Finding the thickness of a film with (10-10) faces that gives CdTe (wurtzite) a chosen minimum direct gap

This section searches for the thickness of a film with (10-10) faces that gives CdTe (wurtzite) a minimum direct gap of 2.48 eV, within 0.03 eV, using HSE06@PBE in GPAW 26.7.0. The geometries used here come from an earlier relaxation with PBEsol. In this workflow the setting can take the values 4, 7.9, 11.9 and 15.9 Å and nothing in between.

We start at 11.9 Å and obtain 1.96 eV. This is below the target, and one run does not show which way to go, so a second run is made at 7.9 Å. It gives 2.11 eV. The last step went the right way but not far enough, so the next run is at 4 Å, further on. It gives 2.48 eV. This meets the target within the tolerance, and the search is complete after three runs.